**The minimum direct gap as a criterion for choosing among crystals that contain phosphorus**

There are 9 crystals that contain phosphorus to choose from. We look for one with a minimum direct gap of 1.60 eV, within 0.05 eV, calculating one candidate at a time with PBE in VASP. The following table gives the formation energy of the candidates. The values come from earlier calculations.

```
candidate,formation energy (eV/atom)
GaInP2 (Pmc2_1),-0.30
Cd4P6ICl (C2),-0.32
In6AsP5 (R3),-0.23
Al2Ga2InAs2P3 (Cm),-0.41
Ga6As5P (P3m1),-0.34
Al5SbAs2P2 (R3m),-0.43
Al12Sb3As8P (Cm),-0.40
Y4PClO4 (P2/m),-3.03
Mg3P2 (Ia-3),-0.69
```

Among crystals that contain phosphorus, a higher formation energy has in earlier results mostly gone together with a smaller minimum direct gap. The search draws on this tendency. We begin with In6AsP5, which gives 0.32 eV. The result falls short of the target. We therefore turn to Y4PClO4, whose formation energy of -3.03 eV/atom is lower. Its value is 1.59 eV. The tolerance is satisfied. The search ends with this crystal.